Using LDA in SIESTA, we calculate the minimum direct gap of 8 crystals of three elements one by one until a value of 1.025 eV, within 0.050 eV, is found. Earlier calculations provide the volume per atom of every candidate. These values are collected in the following table.

```
candidate  structure  volume per atom (Å³)
Mg3BN3        P4/mmm                 10.51
SnPbO2          P4mm                 17.90
Al5InN6         P3m1                 11.01
Pb4Se3S        P-6m2                 33.87
GaInS2          P3m1                 22.89
W2Se3S          C2/m                 19.15
SnPbTe2         R-3m                 31.88
MgZnO2          R-3m                  9.24
```

The search is guided by a trend seen in earlier results for crystals of three elements, namely that those with a larger volume per atom mostly have a smaller minimum direct gap.

Starting with SnPbO2, we obtain a minimum direct gap of 1.569 eV. Since the value is too high, we choose GaInS2, which has a larger volume per atom of 22.89 Å³. The calculation yields 0.977 eV. This crystal therefore meets the target of 1.025 eV within the tolerance, and the search ends after two runs.